There are 13 crystals of space group Pmm2. We need one with a volume per atom of 28.438 Å³ within 0.700 Å³. Each candidate is run separately with PBEsol in VASP. The search starts from the known mean atomic mass of each crystal, listed here.

| candidate | mean atomic mass (u) |
|---|---|
| Ti2TaVSi4 | 55 |
| NbV2NiSi4 | 46 |
| Ba2In2O5 | 65 |
| AlGaCu6 | 60 |
| Al4Ni2CuIr | 60 |
| Cr2WMoN4 | 55 |
| Al4BiSbP2 | 63 |
| Hg4TeSeS2 | 134 |
| AlInBiP | 95 |
| FeCo6Pd | 64 |
| HfNb2WN4 | 76 |
| CoPdSbAs | 91 |
| CdHgTeSe | 130 |

The choice follows a trend seen in earlier results. For crystals of space group Pmm2, those with a higher mean atomic mass mostly have a larger volume per atom.

We start with NbV2NiSi4. Result: 13.138 Å³.

Too low. We choose AlInBiP, with a higher mean atomic mass of 95 u. It gives 28.168 Å³.

That matches the target of 28.438 Å³. This is the crystal sought.